# Search over biaxial strain in the (001) plane for a wanted mean nearest-neighbour distance of ReMoO6 (P4/mmm)

Using VASP with PBEsol, the search determines the biaxial strain in the (001) plane at which the mean nearest-neighbour distance of ReMoO6 (P4/mmm) equals 1.856 Å, within a tolerance of 0.002 Å. The available settings are -2, -1, 0, +1 and +2 %, and runs at any other setting are not possible.

The first run, at 0 %, gives 1.879 Å. It is known that stretching a crystal usually moves its atoms apart. With the value so far too high, the workflow continues on the side this indicates and calculates −2 %, which yields 1.855 Å. The result is within the tolerance, so the workflow accepts it and stops the search. The runs, when interpolated, put the setting for exactly 1.856 Å at roughly −1.92 %.